Determination of the biaxial strain in the (001) plane at which ScN (rock salt) attains a target volume per atom

The aim is to find the biaxial strain in the (001) plane at which the volume per atom of ScN (rock salt) equals 11.71 Å³ to within 0.03 Å³. Calculations were performed with PW91 in VASP. The computed settings are restricted to 0, +0.75, +1.5 and +2.25 %.

A first run was made at 0 %. It gives 11.50 Å³. The value obtained so far is too low, and stretching a crystal usually gives it more volume. The search therefore moved to +0.75 %, where the result is 11.63 Å³. Drawing a straight line through the last two points places the target at about +1.21 %. The run at +1.5 %, the nearest available setting, gives 11.76 Å³. Neither +0.75 % nor +1.5 %, which are neighbouring settings, gives a result within the tolerance of the target, although the target of 11.71 Å³ lies between their results. The closer of the two is +1.5 %, at 11.76 Å³. The target would be reached at about +1.21 % on a straight line between them.